At which strain along a shortest lattice vector under uniaxial stress does Bi3SbTe6 (single layer) attain an ionisation energy of 5.25 eV, within 0.01 eV? The question was addressed by a series of PBE calculations in VASP. Calculations are available only at -2.4, -1.2, 0, +1.2 and +2.4 %.

The search was started at 0 %, where a value of 5.28 eV was obtained.

A value above the target was obtained, and one run alone gives no direction, so -1.2 % was tried next, with the result 5.25 eV. The target of 5.25 eV is thereby met within the tolerance, and the search was stopped.